Calculations with BLYP in SIESTA are used to identify the biaxial strain in the (001) plane that brings the volume per atom of Y2ZnPt (P4/mmm) to 22.889 Å³, within 0.020 Å³. Only the settings -0.5, 0, +0.5 and +1 % are accessible to calculation.

The starting point is -0.5 %, which gives 22.557 Å³. The result so far is too low. The relation that stretching a crystal usually gives it more volume determines the side on which the search continues, and the calculation at 0 % yields 22.659 Å³. A straight line fitted to the last two values meets the target at approximately +1.13 %. The run at +1 %, the setting closest to this estimate, returns 22.897 Å³. This value lies within the tolerance, and the search concludes.